In this exercise we look among 11 crystals that contain nickel for one with a maximum lasting d-shell moment of 1.79 μB, within 0.10 μB. The maximum lasting d-shell moment is calculated for one candidate at a time with PBEsol+DMFT in w2dynamics 1.1.5 on the bands of Quantum ESPRESSO 7.5. Before these calculations, all structures were relaxed with a different method, r2SCAN. The calculations assume a paramagnet at 600 K. Earlier calculations already give the maximum instantaneous d-shell moment for each candidate, as listed in the following table.

| candidate | structure | max. instantaneous moment of a d shell (μB) |
|---|---|---|
| FeNi6Sn | P4/mmm | 2.797 |
| Ti2Ni | I4/mcm | 1.675 |
| Al3CoNi2 | P-3m1 | 1.333 |
| FeNi3 | I4/mmm | 2.737 |
| CoNiPt2 | P4/mmm | 1.919 |
| NiCu2 | Cmcm | 0.974 |
| Ni2BC | P2_1/m | 1.044 |
| FeCo8Ni3 | P-31m | 2.364 |
| TaNiSi4 | R-3m | 0.965 |
| TiAl3Ni2 | P4/mmm | 1.660 |
| NiRh2 | Immm | 1.301 |

Among crystals that contain nickel, earlier results show that the maximum lasting d-shell moment is mostly larger when the maximum instantaneous d-shell moment is larger, which gives us a sensible order in which to test the candidates.

We begin the search with NiCu2, obtaining a maximum lasting d-shell moment of 0.17 μB. Since we are below the target, the next candidate should have a larger maximum instantaneous d-shell moment. We choose CoNiPt2, whose maximum instantaneous d-shell moment is 1.919 μB, and get 1.59 μB. The result lies below the target. Following the rule of thumb, we pick a crystal whose maximum instantaneous d-shell moment is larger, namely FeCo8Ni3 (2.364 μB), and obtain 1.75 μB. This is the crystal we wanted, found after three runs.